Among 13 crystals of space group P3m1, we look for a Debye temperature of 287.8 K, within 8.0 K. Calculations with PET-MAD-S 1.6 in UPET 0.3.1 test the candidates one after another.

Below is the mean nearest-neighbour distance of each candidate, taken from earlier calculations.

```
candidate    mean nearest-neighbour distance (Å)
Al3In3Sb4P2                                2.573
Ta3MoC2                                    2.166
InBSbAs                                    2.272
AlGa2Sb3                                   2.661
MgCdHgTe3                                  2.818
Si5GeSn2                                   2.455
AlInP2                                     2.415
Zn2Cd3HgS6                                 2.442
Al4Sb2AsP                                  2.507
HfMoC                                      2.182
Al2GaSbAs2                                 2.493
Y3Al2InN6                                  2.069
Zn2BeS3                                    2.214
```

For crystals of space group P3m1, earlier results help. When the mean nearest-neighbour distance is larger, the Debye temperature is mostly lower. The choice follows this trend.

For Ta3MoC2, the first candidate, the calculation gives 396.8 K. The value is above the target. Next is Si5GeSn2, with a larger mean nearest-neighbour distance of 2.455 Å. It gives 345.0 K. Next comes a linear estimate: a mean nearest-neighbour distance of about 2.774 Å. That points to MgCdHgTe3, whose mean nearest-neighbour distance is 2.818 Å. It gives 133.7 K. The linear estimate is a mean nearest-neighbour distance of about 2.553 Å. Nearest among the rest is Al3In3Sb4P2, with 2.573 Å. Its result is 253.5 K. A straight line through the last two results puts the target at a mean nearest-neighbour distance of about 2.503 Å. Of those left, Al4Sb2AsP comes nearest, at 2.507 Å. It gives 337.6 K. Summary of the search: five runs in total, and no crystal found. Judging by the results and the guiding rule, the wanted mean nearest-neighbour distance lies between 2.507 Å and 2.573 Å. No untried candidate has a value in this interval. Nearest was Al3In3Sb4P2, with 253.5 K.